**Screening crystals of space group P3m1 for a target mean nearest-neighbour distance**

Using GPAW with RPBE+D3, the workflow calculates the mean nearest-neighbour distance of 9 crystals of space group P3m1 one by one until it finds a value of 2.3547 Å, within 0.0200 Å. The mean atomic mass of every candidate is already known and is listed in the table below.

| candidate | mean atomic mass (u) |
|---|---|
| Al2PN | 25 |
| CuAg2Br2Cl | 79 |
| Mg2PCl | 29 |
| Ga4TeSe3 | 80 |
| SiPbP2 | 74 |
| AlGa2SbAs2N2 | 58 |
| Si2SnC3 | 35 |
| AlGa2InAs2N2 | 57 |
| GePbP2 | 85 |

The choice is guided by earlier results for crystals of space group P3m1, where the mean nearest-neighbour distance is mostly larger when the mean atomic mass is higher.

1. Starting the search, AlGa2InAs2N2 is calculated first and gives 2.1705 Å.
2. Since the result lies below the target, a crystal with a higher mean atomic mass is taken next: CuAg2Br2Cl, at 79 u, which gives 2.7428 Å.
3. From the last two points, a linear estimate suggests a mean atomic mass of roughly 64 u. The candidate nearest to this is AlGa2SbAs2N2, with 58 u, and its result is 2.1096 Å.
4. With the last result too low, SiPbP2 is chosen next for its higher mean atomic mass of 74 u. Its calculation gives 2.3648 Å.

With this value the crystal meets the requirement, and no further candidates need to be calculated.